Finding the pressure that gives AuO2F6 (P-1) the wanted lattice parameter a

Goal: find the pressure at which AuO2F6 (P-1) has a lattice parameter a of 4.61 Å, give or take 0.01 Å. Method: r2SCAN+D3(BJ) in VASP. The settings we could run are 0, 1.5, 3 and 4.5 GPa. Nothing in between was computed.

Run 1 at 1.5 GPa comes out at 4.66 Å. The value so far is too high. Since pressure usually shortens the lattice parameters, the next run goes to 3 GPa, which gives 4.61 Å. Good enough. The search ends here, after two runs in total.